### Selection by volume per atom within a set of crystals of space group P-6m2 that contain tellurium

Using PBE in VASP 6.6.1, we calculated the volume per atom for one candidate at a time in order to find which of 11 crystals of space group P-6m2 that contain tellurium reaches 27.47 Å³ within 0.50 Å³. The mean atomic mass, which is already known for every candidate, is listed below.

```
candidate,mean atomic mass (u)
Ga6GeTe,77.32
VSnTe3,110.49
NaRhTe,84.50
Si3Sb2Te,75.90
Zr2TeSe,97.25
TiSiTe3,91.75
GaSbTeSe2,95.41
TiAs3Te,80.05
MgZn2TeSe2,73.43
InTlTe,148.93
Te,127.60
```

The selection relied on a trend seen in earlier results for crystals of space group P-6m2 that contain tellurium, in which a higher mean atomic mass usually accompanies a larger volume per atom.

Si3Sb2Te was calculated first, with a volume per atom of 21.24 Å³.

Since the value was too low, GaSbTeSe2 was calculated next, its mean atomic mass of 95.41 u being higher. The result was 47.04 Å³.

Linear estimation from the two most recent results points to a mean atomic mass of about 80.61 u. Among the remaining crystals, TiAs3Te, with 80.05 u, is closest and gave 22.10 Å³.

A linear estimate based on the two latest results puts the target near a mean atomic mass of 83.36 u. The nearest remaining candidate is NaRhTe, with 84.50 u, which yielded 24.58 Å³.

The result lies below the target. The next candidate, TiSiTe3, has a higher mean atomic mass (91.75 u) and gave 28.81 Å³.

The search was therefore concluded without a match. The results, taken together with the guiding rule, place the mean atomic mass of the sought crystal between 84.50 u and 91.75 u, whereas no remaining candidate lies in that interval. Of the crystals examined, TiSiTe3 came nearest, with 28.81 Å³.